MgSiO3 (R3c): strain along [1-100] under uniaxial stress needed for a chosen band gap

Goal: find the strain along [1-100] under uniaxial stress at which the band gap of MgSiO3 (R3c) reaches 5.466 eV, within 0.006 eV. Calculations with PBEsol in the unnamed code answer this. The settings open to us are limited to -2.4, -1.6, -0.8 and 0 %.

Starting at 0 %: 5.421 eV. The first run used an extreme setting and gave a value that is too low, so only settings on one side remain. Next is -1.6 %, which gives 5.510 eV. Drawing a straight line through the last two results puts the target near -0.81 %. Next run at -0.8 %, the nearest available, gives 5.469 eV. This is within the tolerance, so the search ends.

All runs above, in order of execution:

| strain (%) | band gap (eV) |
|---|---|
| 0 | 5.421 |
| -1.6 | 5.510 |
| -0.8 | 5.469 |